We searched 10 cadmium vacancies in crystals that contain sulfur for one with a defect formation energy of 3.062 eV, within 0.050 eV, calculating the defect formation energy of each candidate in turn with PBEsol in VASP 6.6.1.

The table below gives the outward shift of the neighbours for each candidate, taken from calculations made earlier.

| candidate | crystal structure | defect | mean outward shift of neighbours (Å) |
|---|---|---|---|
| CdHgTeS | P3m1 | Cd vacancy, +0.8% biaxial strain in the (0001) plane, cell of 35 atoms | −0.38 |
| Zn2CdSeS2 | I-4m2 | Cd vacancy, cell of 29 atoms | −0.16 |
| Zn6Cd2SeS7 | P3m1 | Cd vacancy (next to 3 S and 1 Se), cell of 47 atoms | −0.29 |
| ZnCd6S7 | R3 | Cd vacancy (site 2 of 2), cell of 27 atoms | −0.12 |
| Cd3HgS4 | P3m1 | Cd vacancy (site 2 of 3), cell of 31 atoms | −0.10 |
| Be3CdSe3S | R3m | Cd vacancy, cell of 31 atoms | −0.24 |
| Cd3SeS2 | P3m1 | Cd vacancy (next to 3 S and 1 Se), cell of 23 atoms | −0.13 |
| Cd3TeSeS | P3m1 | Cd vacancy (next to 3 S and 1 Se), cell of 23 atoms | −0.06 |
| Be3Cd3SeS5 | P3m1 | Cd vacancy (site 2 of 3), cell of 35 atoms | −0.22 |
| Cd2SeS | P3m1 | Cd vacancy (next to 4 S), cell of 31 atoms | −0.07 |

Among cadmium vacancies in crystals that contain sulfur, earlier results indicated that the defect formation energy was mostly higher where the outward shift of the neighbours was larger. The search was guided by this.

The first candidate was the Cd vacancy in Cd2SeS, whose defect formation energy came out at 3.805 eV. The result was above the target, and we moved to a smaller outward shift of the neighbours with the Cd vacancy in Be3Cd3SeS5 (−0.22 Å), which gave 3.033 eV. This crystal met the requirement, and no further candidates were checked.